The aim here is to find the strain along [100] under uniaxial stress at which CdHgO2 (P4/mmm) has a Fermi velocity of 3.727 ×10⁵ m/s, within 0.004 ×10⁵ m/s. The calculations use PBEsol in VASP. Keep in mind that results exist only at 0, +0.75, +1.5 and +2.25 %.

We start at 0 %, which gives 3.644 ×10⁵ m/s. At the end of the range, the first run gave a value that is too low. That leaves settings on one side only. Next is +0.75 %, which gives 3.655 ×10⁵ m/s.

The direction was right, the distance not yet. The next run, at +2.25 %, gives 3.728 ×10⁵ m/s. It is within the tolerance, so the search is done after three runs.